The mean nearest-neighbour distance of LiTaO3 (R-3) is calculated at several values of thickness of a film with (0001) faces with PBE in Quantum ESPRESSO 7.5, until it reaches 1.953 Å to within 0.001 Å. Runs can be carried out at 4.8, 9.7, 14.5 and 19.3 Å, and nowhere in between.

A first run at 4.8 Å yields 1.941 Å. With the first result too low at an end of the range, only one side of the settings was left to try. Setting 14.5 Å came next and yielded 1.953 Å. With 1.953 Å at 14.5 Å, the target of 1.953 Å is reached. In total, two runs were made.